# A search for minimum direct gap among crystals that contain silicon

Among 13 crystals that contain silicon, which one reaches a minimum direct gap of 2.826 eV, within 0.100 eV? Calculations with PBE+D3 in SIESTA go through them one at a time. The geometries come from an earlier relaxation with PBE.

The table below gives the known mean atomic mass of each candidate.

```
candidate  structure  mean atomic mass (u)
SnSiO4       P-42_1m                 35.13
SiC           P6_3mc                 20.05
ZnSiS3           R3c                 37.93
Zn2SiGeN4       P2_1                 35.94
Si2GeN4         Imma                 26.40
SiGeO4        C222_1                 27.45
Si4GeSnN8         Pm                 29.70
MgZnSi2N4         Pc                 25.24
SiO2          rutile                 20.03
Si3N4          Fd-3m                 20.04
Bi2SiO5       Cmc2_1                 65.75
Si3Ge3N8          Cc                 29.59
Si2GeN4       P2_1/m                 26.40
```

For crystals that contain silicon, earlier data suggest the mean atomic mass and the minimum direct gap mostly move in opposite directions: a higher mean atomic mass usually means a smaller minimum direct gap. This steers the search.

The first candidate is ZnSiS3, with a minimum direct gap of 0.501 eV. Too low, so the next pick has a lower mean atomic mass. That is Si3N4, at 20.04 u, and it comes out at 3.303 eV. Using a linear estimate, a mean atomic mass of about 23.09 u should hit the target. The best match left is MgZnSi2N4, with 25.24 u, and its result is 3.985 eV. The value for MgZnSi2N4 drifted away from the target despite its mean atomic mass. So mean atomic mass is not all that matters, and the search carries on. With the result above the target, we chose Zn2SiGeN4, which had a higher mean atomic mass at 35.94 u, and got 2.757 eV. This crystal fits the target, and the search ends here.